The task was to find which of 12 crystals that contain aluminium had an elastic constant C33 of 124.2 GPa, within 10.0 GPa. The elastic constant C33 was calculated with PBE in VASP 6.6.1 for one candidate at a time. For each candidate, the formation energy was known from earlier calculations. The values were as follows.

| candidate | structure | formation energy (eV/atom) |
|---|---|---|
| ScAlInN3 | P-3m1 | -0.84 |
| Al3GaIn2As6 | P3m1 | -0.35 |
| AlGa2InO6 | P-3m1 | -1.96 |
| Sc5AlN6 | P31m | -1.68 |
| Y2ScAlN4 | R3m | -1.49 |
| Al4GaP5 | I-4m2 | -0.59 |
| AlN | wurtzite | -1.41 |
| Al3NiCu | P3m1 | -0.43 |
| InAlSb2 | P3m1 | -0.12 |
| Al3BiSb2 | I-4m2 | -0.08 |
| CaAl2 | P6/mmm | -0.26 |
| Ga3AlN4 | P3m1 | -0.70 |

Since earlier results for crystals that contain aluminium mostly paired a higher formation energy with a lower elastic constant C33, this was used to decide which candidate to try.

1. First, InAlSb2 was calculated, giving an elastic constant C33 of 88.8 GPa.
2. Since the result was below the target, I moved to a lower formation energy and took CaAl2 (-0.26 eV/atom). This gave 41.0 GPa.
3. The result for CaAl2 moved away from the target, against the rule of thumb, which showed that the formation energy was not all that mattered. The search continued. Because the result was too low, the search turned to a lower formation energy. Al4GaP5, with a formation energy of -0.59 eV/atom, gave 124.8 GPa.

Since this was close enough to 124.2 GPa, this crystal was the one looked for and the search ended after three runs.